The target is a volume per atom of 11.81 Å³ for Ge2SiN4 (P2_1/m), with a tolerance of 0.01 Å³. The setting varied is strain along [100] under uniaxial stress, and each point is calculated with PBEsol in GPAW. Calculations are available only at -2, -1, 0, +1 and +2 %.

Starting from 0 % gives 11.86 Å³. The current value is too high. It is known that stretching a crystal usually gives it more volume. Accordingly, -1 % comes next and yields 11.81 Å³. With the result this close to 11.81 Å³, within the tolerance, no further runs are needed. The search took two runs.